### Picking a crystal from sheets that contain sulfur to match a set electron affinity

Question: which of these 12 sheets that contain sulfur reaches an electron affinity of 4.42 eV, within 0.06 eV? I answer it by calculating candidates one by one with HSE06@PBE in GPAW. I did not relax the structures again, as this had been done beforehand with r2SCAN+D3(BJ). From earlier calculations, the candidates have the following band gaps.

```
candidate           form  band gap (eV)
NbSeSBr2    single layer           2.03
Pt2SnSe4S2      2 layers           1.93
Nb2SeS3Br4      3 layers           2.10
SrBiS2F         2 layers           1.05
ZrSn2S6     single layer           1.94
HfPt2S6     single layer           2.42
PtSnSe2S2   single layer           2.02
WS3             3 layers           1.55
Ga2SeS      single layer           3.11
HfPtS4          2 layers           1.63
ZrS2            2 layers           2.14
As2S3           2 layers           2.96
```

Among sheets that contain sulfur, a larger band gap has mostly gone with a smaller electron affinity in earlier results, and this guides my choice. For HfPtS4, my first candidate, I obtain 5.02 eV. The result is above the target. Next I try ZrS2, whose band gap is larger (2.14 eV), and obtain 4.84 eV. To bring the value down I need a larger band gap, so I calculate HfPt2S6 (2.42 eV) and find 4.36 eV. This crystal is the answer, and I need no further candidates.